The question is at which biaxial strain in the (001) plane the density of NiPdGe2 (Pmn2_1) reaches 8.542 g/cm³, to within 0.008 g/cm³. We answer it by calculation with r2SCAN in VASP. We should keep in mind that runs can only be made at the following settings: 0, +0.75, +1.5 and +2.25 %.

The first calculation is done at 0 %. It gives 8.700 g/cm³.

The value so far is too high. Since stretching a crystal usually lowers its density, the next setting should lie on the side this indicates, and so we take +1.5 %, which gives 8.592 g/cm³.

From a linear estimate based on the last two runs, the target should lie near +2.19 %. The run at +2.25 %, as close as the settings allow, gives 8.539 g/cm³.

That meets the tolerance, and we can stop after three runs.

Set out in sequence, the runs just described are as follows.

```
strain (%),density (g/cm³)
0,8.700
1.5,8.592
2.25,8.539
```